Using WC in FLEUR, we calculate the band gap of 12 crystals with the zinc-blende structure one by one until one comes within 0.07 eV of 0.97 eV. The crystal structures had been relaxed with PBE before these calculations. We already have the mean atomic mass for each candidate, so we list it here:

| candidate | mean atomic mass (u) |
|---|---|
| ZnSe | 72.18 |
| AlAs | 50.95 |
| InN | 64.41 |
| AlN | 20.49 |
| SnC | 65.36 |
| AlP | 28.98 |
| InAs | 94.87 |
| NdO | 80.12 |
| AlSb | 74.37 |
| ZnS | 48.72 |
| SiC | 20.05 |
| TiC | 29.94 |

To choose among the candidates, we lean on earlier results for crystals with the zinc-blende structure. In those, a higher mean atomic mass mostly came with a smaller band gap.

The first candidate, InAs, gives 0.00 eV. Too low, so the next candidate should have a lower mean atomic mass. We take ZnSe (72.18 u) and get 0.98 eV. With 0.98 eV, ZnSe is within range of 0.97 eV. The search needed two runs.